**Search among crystals that contain germanium for a crystal with a given minimum direct gap**

Candidates from 13 crystals that contain germanium are calculated one by one with BLYP in SIESTA until one has a minimum direct gap of 3.63 eV within 0.10 eV. The calculations use structures previously relaxed with PBEsol. For all candidates, the mean atomic mass is known beforehand and listed below.

```
candidate   structure  mean atomic mass (u)
SiGe              R3m                 50.36
HfGeO4          P-4m2                 52.52
Hf3Ge3N8           R3                 61.82
Si6GeSn            Pm                 44.98
Hf3GeO8          Pmm2                 61.34
GeSn3O8          Pmmm                 46.40
Sc2GeTe3Se       Imm2                 89.19
SiGe               Pm                 50.36
Si2GeSnO8        Imm2                 31.29
GeSnO4           Cmmm                 42.56
MgGeO3            R-3                 28.99
TiMnRhGe        F-43m                 69.59
Si3Ge3N8           Pm                 29.59
```

Among crystals that contain germanium, a higher mean atomic mass has mostly gone with a smaller minimum direct gap in earlier results. The choice is guided by this.

The search begins with SiGe (Pm), with a minimum direct gap of 0.54 eV. Too low. The next candidate has a lower mean atomic mass: MgGeO3, at 28.99 u, gives 4.06 eV. The straight line through the last two results reaches the target near a mean atomic mass of 31.60 u. The nearest candidate left is Si2GeSnO8 (31.29 u), with 2.54 eV. Being too low, the result calls for a lower mean atomic mass. Si3Ge3N8, with 29.59 u, gives 3.51 eV. Based on the results so far and the search rule, the wanted crystal should have a mean atomic mass between 28.99 u and 29.59 u, but none of the untried candidates falls in this range. The closest result was that of Si3Ge3N8, 3.51 eV.